Among 10 crystals of space group Pm-3m, we look for a maximum zone-centre phonon frequency without LO shift of 1266.47 cm⁻¹, allowing a tolerance of 40.00 cm⁻¹. The maximum zone-centre phonon frequency without LO shift is computed with MACE-MPA-0 in MACE, one candidate at a time.

For all candidates, the mean atomic mass is known in advance, as given in the following table.

```
candidate  mean atomic mass (u)
Ca3ZnO                    40.32
ScGe4Sn3                  86.45
Fe3ReN                    73.55
PrB6                      29.40
CaB6                      14.99
CaAl6                     28.85
YSc3N                     47.56
CaGa6                     65.49
TiNb3N4                   47.83
Sr3SbN                    79.73
```

The choice of the next candidate follows a tendency seen in earlier results for crystals of space group Pm-3m, where a higher mean atomic mass mostly goes with a lower maximum zone-centre phonon frequency without LO shift.

For Fe3ReN, the first candidate, the maximum zone-centre phonon frequency without LO shift comes out as 443.02 cm⁻¹. The value falls short of the target, so we turn to a lower mean atomic mass and calculate CaAl6 (28.85 u), which yields 438.48 cm⁻¹. Against the expected trend, CaAl6 moves the result away from the target, which shows that the mean atomic mass is not all that counts. We continue the search. With the result below the target, we continue with CaB6, whose mean atomic mass is lower at 14.99 u. It gives 1257.08 cm⁻¹. The search thus ends with this crystal, which meets the target within the tolerance.